We want to find the pressure at which LaP (rock salt) has a linear thermal expansion coefficient at 300 K of 6.3 ×10⁻⁶/K, allowing a tolerance of 0.2 ×10⁻⁶/K. The calculations use PBEsol in VASP 6.6.1. The calculations are restricted to the following settings: 0, 2, 4, 6 and 8 GPa.

The first run, at 0 GPa, gives 8.8 ×10⁻⁶/K. With the first run at the extreme setting and its value too high, there is no room to move outward. The search proceeds with 4 GPa and obtains 6.9 ×10⁻⁶/K. Based on a linear estimate through the last two runs, the target should lie at about 5.3 GPa. At 6 GPa, the nearest available setting, the result is 6.2 ×10⁻⁶/K. The search is therefore complete after three runs.